The question is at which share of W replaced by Au the volume per atom of W (bcc) comes to 16.61 Å³, within 0.08 Å³. It is settled by TPSS calculations run in VASP. Runs are possible only at 0, 25, 50, 75 and 100 %.

Starting at 25 %: 16.38 Å³.

The value is below the target. A single run says nothing about direction, so 50 % is tried as well and gives 16.63 Å³.

Close enough to 16.61 Å³, and the search stops here.